## Searching crystals that contain zinc for a target minimum direct gap

Using PBE0 in VASP, we calculate the minimum direct gap of 11 crystals that contain zinc one at a time until one lies within 0.060 eV of 1.283 eV. The geometries used here come from earlier relaxations with PBE.

The mean atomic mass needs no new calculation. Its values for all candidates are:

| candidate | mean atomic mass (u) |
|---|---|
| HgZnTe2 (P3m1) | 130.3 |
| Zn5HgS6 (P3m1) | 60.0 |
| Zn6Se5S (Cm) | 68.3 |
| Zn2SeS (P3m1) | 60.4 |
| MgZnTe2 (P3m1) | 86.2 |
| Zn3CdTe4 (P3m1) | 102.4 |
| MgZn3Se2S2 (P3m1) | 55.3 |
| Zn4HgS5 (I-4m2) | 62.2 |
| ZnSe (zinc blende) | 72.2 |
| ZnSnO2 (P3m1) | 54.0 |
| Zn3HgTe2SeS (Cm) | 95.4 |

Earlier results for crystals that contain zinc suggest a rule. Those with a higher mean atomic mass mostly show a smaller minimum direct gap, and this steers the choice.

1. For ZnSe, the first candidate, the calculation gives 2.977 eV.
2. The value is too high. HgZnTe2, with a higher mean atomic mass of 130.3 u, comes next and gives 1.270 eV.

The calculation for HgZnTe2 gives 1.270 eV, which meets the target. In total the search needed two runs.